Using r2SCAN in the unnamed code, we seek the share of N replaced by O for which the maximum gap near the Fermi level of AlN (wurtzite) comes to 4.463 eV, allowing a tolerance of 0.020 eV. Only the settings 0, 2.78, 4.17 and 6.25 % were available for the calculations, and any answer must be drawn from them.

At 2.78 %, the initial run gives 4.623 eV.

This is too high, and a single run does not show which way to go, so a second run is made at 0 %. It gives 4.880 eV.

Drawing a straight line through the last two results places the target near 4.5 %. The run at 4.17 %, the nearest possible setting, gives 4.567 eV.

The straight line through the two latest points crosses the target at about 5.6 %, and the nearest available setting, 6.25 %, yields 4.472 eV.

The value is therefore acceptable, and the search concludes after four runs in total.